# Which of the films with (100) faces that contain nitrogen reaches the wanted ionisation energy?

Among 13 films with (100) faces that contain nitrogen, we look for an ionisation energy of 6.49 eV, within 0.10 eV. One candidate at a time, HSE06@PBE calculations in GPAW give the ionisation energy. All structures come from a prior relaxation with r2SCAN.

The table below lists the band gap of each candidate from earlier calculations.

| candidate | crystal structure | film | band gap (eV) |
|---|---|---|---|
| GaAlN2(100) | Pca2_1 | 8.2 Å | 3.3 |
| Ca2ZnN2(100) | I4/mmm | 3.6 Å | 1.3 |
| YAl2N3(100) | P2_1/m | 11.1 Å | 0.7 |
| ZnSiN2(100) | Pna2_1 | 5.2 Å | 3.6 |
| Ga5P4N(100) | Imm2 | 3.7 Å | 2.9 |
| InAlN2(100) | Pna2_1 | 8.6 Å | 2.1 |
| CsCSN(100) | Pnma | 8.2 Å | 5.0 |
| B3P2N(100) | Imm2 | 9.0 Å | 2.0 |
| Sr4MgZnN4(100) | Cmmm | 5.4 Å | 1.2 |
| ZrBN2Cl(100) | I-4m2 | 5.9 Å | 3.4 |
| GaB2N3(100) | Imm2 | 5.4 Å | 3.6 |
| AlGa2N3(100) | Imm2 | 4.7 Å | 2.5 |
| NaNO2(100) | Imm2 | 8.9 Å | 4.2 |

Among films with (100) faces that contain nitrogen, a larger band gap mostly goes with a higher ionisation energy, according to earlier results. This guides which candidate we try.

1. First comes Sr4MgZnN4(100), with a result of 3.71 eV.
2. The result is too low. Next comes ZnSiN2(100), whose band gap is larger at 3.6 eV, and it yields 6.44 eV.

This crystal meets the target of 6.49 eV, so the search ends after two runs.